We sought which of 10 crystals of four elements has a mean nearest-neighbour distance of 2.273 Å, within 0.020 Å, calculating the mean nearest-neighbour distance one candidate at a time with PET-OMat-S in UPET.

The previously known mean atomic masses of the candidates are collected in the following table.

| candidate | structure | mean atomic mass (u) |
|---|---|---|
| FeCo2PtB4 | Pm | 51.50 |
| MgCd2Se2S | Cmc2_1 | 73.19 |
| CuAgAs2Te2 | Pmn2_1 | 96.08 |
| CaTi2PbO6 | P4/mmm | 43.90 |
| HfVSi8C10 | Cm | 28.71 |
| YScIn2N4 | I-4m2 | 52.44 |
| ZrHfCN | P4/mmm | 73.93 |
| TiTa8NbMo2 | P-1 | 148.36 |
| Ti3V3C2N4 | C2/m | 31.37 |
| YSc3InN5 | Cmcm | 40.86 |

Earlier results for crystals of four elements show that those with a higher mean atomic mass mostly have a larger mean nearest-neighbour distance. This guides the choice among the candidates.

We began with FeCo2PtB4, whose mean nearest-neighbour distance comes out as 1.983 Å. The value lies below the target, and the next candidate, CuAgAs2Te2, has a higher mean atomic mass of 96.08 u. It yields 2.534 Å. On a linear estimate, the target should be met at a mean atomic mass near 74.96 u. ZrHfCN, with a mean atomic mass of 73.93 u, is the nearest of the remaining crystals and gives 2.310 Å. A linear estimate from the last two results places the target near a mean atomic mass of 70.27 u. The closest remaining candidate is MgCd2Se2S, with 73.19 u. It gives 2.551 Å. For MgCd2Se2S, the result moved away from the target rather than toward it, indicating that more than the mean atomic mass is at play. With the result above the target, we turned to YScIn2N4, whose mean atomic mass of 52.44 u is lower, and found 2.286 Å. The search therefore ends with this crystal, which is the one that was sought.